For Li2S (antifluorite), the biaxial strain in the (111) plane giving an in-plane stress of 0.92 GPa, to within 0.20 GPa, was sought through a series of calculations with SevenNet-0 in SevenNet 0.13.0. Calculations could be carried out only at -2.4, -1.2, +1.2 and +2.4 %.

At +2.4 %, the starting point, the result was 1.77 GPa. The result up to this point was too high. Because more stretching needs more tensile stress, the setting was changed to +1.2 %. This gave 0.93 GPa. With this value inside the tolerance, the search was complete after two runs.